## Target shear modulus: a search through crystals of space group Cm

Aim of this series: pick out, from 10 crystals of space group Cm, a crystal with a shear modulus of 64 GPa within 2 GPa, calculating one candidate at a time with SevenNet-l3i5 in SevenNet. The table below records the volume per atom of the candidates, taken from earlier calculations.

| candidate | volume per atom (Å³) |
|---|---|
| Ga4In4As3P5 | 24.65 |
| Al2GaInSb2AsP | 27.42 |
| W3Ge2SnO15 | 12.35 |
| CoNiRu2 | 12.33 |
| Bi3Sb5 | 34.07 |
| Bi2SbAs3 | 29.67 |
| Al5NiCu | 14.50 |
| MgZnHg3Te5 | 34.92 |
| Si7Ge2Sn2C | 21.03 |
| Al3Ga2InSb6 | 31.07 |

Among crystals of space group Cm, a larger volume per atom had mostly gone with a lower shear modulus in earlier results. The search was steered by this.

First candidate: Bi2SbAs3. Its shear modulus came out as 10 GPa. Result too low. Moved to a smaller volume per atom with W3Ge2SnO15 (12.35 Å³): 65 GPa. That matched the target of 64 GPa within the tolerance, and the search among crystals stopped here.